The aim is to find the biaxial strain in the (001) plane at which the mean nearest-neighbour distance of Al3In3Co2Ag2 (Pm) reaches 2.4821 Å, within 0.0010 Å, using PBEsol calculations in VASP. At present, the calculations can be carried out at -4.5, -3, -1.5 and 0 % only.

At 0 %, the first result is 2.5058 Å. The value so far is too high. Because stretching a crystal usually moves its atoms apart, the next run uses -1.5 %, which gives 2.4972 Å. From the last two runs, a straight line puts the target at about -4.1 %. Closest to that is -4.5 %, with a result of 2.4825 Å. The search is complete after three runs, since the value meets the tolerance.